The question was at which strain along [100] under uniaxial stress the volume per atom of CuInS2 (I-42d) came to 21.29 Å³, within 0.01 Å³. This was answered by PET-MAD-S 1.6 calculations in UPET. We could run the calculations at 0, +1, +2 and +3 %, and at no other settings.

First run at 0 %: 21.21 Å³. Since the value was too low and stretching a crystal usually gives it more volume, the setting was moved to +2 %. That run gave 21.29 Å³. This result was close enough to the target of 21.29 Å³, within the tolerance, and the search was finished.